## Locating a target value of effective hole mass among crystals of space group Cm

Which of 12 crystals of space group Cm has an effective hole mass of 2.56 mₑ within 0.09 mₑ? To answer this, candidates were calculated one after another using GLLB-SC as implemented in GPAW. The crystal structures had previously been relaxed with rev-vdW-DF2. The following table lists, for each candidate, the band gap established in earlier calculations.

```
candidate,band gap (eV)
Ge8TeSe3S4,1.131
Sn2BiSb3Te8,0.395
BiSbSe2S,0.881
Ge4TeSeS2,1.307
Ge8Te3SeS4,0.804
Ge2BiSb3S8,0.379
Mg3GeO4,3.758
Mo4Te7S,0.903
WTeS,1.436
Ge2BiSb3Se8,0.490
CdGeSn2O4,1.895
Ge2BiSb3Te8,0.392
```

For crystals of space group Cm, earlier calculations indicate that the effective hole mass is mostly larger where the band gap is larger. This relation informed the order in which candidates were examined.

For Sn2BiSb3Te8, taken first, the result is 0.07 mₑ. As the result falls short of the target, we turned to Mg3GeO4, whose band gap is larger (3.758 eV). The calculated value is 2.61 mₑ. This crystal is therefore the one sought, and the search ends here.